At which biaxial strain in its plane does the effective hole mass of GeSe (single layer) reach 0.310 mₑ, within 0.007 mₑ? Calculations with r2SCAN+rVV10 in VASP 6.6.1 answer this. All structures come from an earlier relaxation with PBE. Calculations can be done for 0, +0.75, +1.5 and +3 % and for no other setting.

A run at 0 % comes first. It gives 0.169 mₑ. The first run sat at the edge of the available settings. Its value came out too low. All remaining candidates lie on one side, and +0.75 % is next. It yields 0.198 mₑ. A straight line through the two latest points suggests +3.65 %. Running at +3 %, as close as the settings allow, gives 0.308 mₑ. The tolerance is met, so the search ends. It took three runs in total.